## On the biaxial strain in the (001) plane required for a given band gap of GeO2 (rutile)

The question considered here is which biaxial strain in the (001) plane gives GeO2 (rutile) a band gap of 3.22 eV, to within 0.02 eV. It is answered with HSE06@PBE calculations carried out in GPAW. The crystal structures had been relaxed beforehand with PBEsol. The set of settings at which calculations were possible is limited to -2, -1, 0, +1 and +2 %.

The first calculation, at 0 %, gives 3.40 eV. The value lies above the target. To establish the direction in which to proceed, a second run is made at +1 %, with the result 3.30 eV.

A linear estimate from the last two runs places the target near +1.8 %. The closest setting that can be used is +2 %, and there the value is 3.22 eV. The result is therefore within the tolerance, and the search concludes.

For reference, the table below lists every run discussed so far, arranged in the order of execution.

| strain (%) | band gap (eV) |
|---|---|
| 0 | 3.40 |
| 1 | 3.30 |
| 2 | 3.22 |